Goal: among 10 crystals that contain tantalum, one with a density of states near the Fermi level of 0.32 states/eV per atom, within 0.02 states/eV per atom. Candidates run one by one with r2SCAN+SOC in the unnamed plane-wave code.

Each candidate with its known mean atomic mass:

```
candidate,mean atomic mass (u)
TiTaNbAl5 (P4/mmm),57.1
TaNb2Ge6 (C222),89.2
ZrTa2MoSi2 (Fmm2),100.9
TaMo2SiC4 (P3m1),56.1
Zr2TaWN2 (P4mm),95.9
YTaN2 (P6_3/mmc),74.5
TaPt3 (Cu3Au type),191.5
TiTaVN3 (P-6),53.6
Ta2NbCN2 (Pm),82.5
Hf2TaWN2 (P4mm),125.0
```

In earlier results for crystals that contain tantalum, the density of states near the Fermi level is mostly higher when the mean atomic mass is higher. This is used to pick candidates.

Run 1 is TaMo2SiC4, with density of states near the Fermi level at 0.25 states/eV per atom. The value lies below the target, and a candidate with a higher mean atomic mass is taken: TiTaNbAl5 (57.1 u), which gives 0.32 states/eV per atom. It is within tolerance, so this is the crystal sought.